The question is which of 14 crystals that contain hydrogen reaches a volume per atom of 7.11 Å³, give or take 0.40 Å³. Each candidate gets its own rev-vdW-DF2 calculation in VASP 6.6.1.

Here's the mean atomic mass of each candidate, which we already know:

| candidate | mean atomic mass (u) |
|---|---|
| LiHO (P4/nmm) | 7.98 |
| TiH2 (fluorite) | 16.63 |
| InTlH2O2 (Amm2) | 58.87 |
| TeH2O4 (P2_12_12_1) | 27.66 |
| ScHO2 (P2_1/m) | 19.49 |
| CoPbH3 (Cmcm) | 53.83 |
| MoH6 (Im-3m) | 14.57 |
| NiH2O2 (P3m1) | 18.54 |
| AlAuH4 (Cmmm) | 38.00 |
| MgFeSn2H6 (Amm2) | 32.36 |
| Cd3H4O5 (P-3m1) | 35.10 |
| GeH (P-3m1) | 36.82 |
| ScHO2 (R-3m) | 19.49 |
| TeH3CCl3 (P2_1/c) | 31.12 |

For crystals that contain hydrogen, a higher mean atomic mass has mostly gone with a larger volume per atom in earlier results, so that's a useful guide here.

We start with ScHO2 (P2_1/m), and its volume per atom comes out at 9.02 Å³. Since the result is above the target, we pick MoH6 with its lower mean atomic mass of 14.57 u. That gives 6.87 Å³. That matches the target of 7.11 Å³ within the tolerance, so this crystal is the one we wanted.